The question addressed here is what biaxial strain in the (0001) plane gives GaAlN2 (P3m1) a minimum direct gap of 2.57 eV, to within 0.02 eV. Each step is a calculation with PBEsol, carried out in Quantum ESPRESSO 7.5. The available settings are limited to 0, +1, +2 and +3 %.

The search begins at 0 %, which yields 2.81 eV. The first run used a setting at one end of the available range, and its value was too high. Only settings on one side therefore remain, and the next is +2 %, which gives 2.58 eV. The value is accepted, being within the tolerance, and the search ends.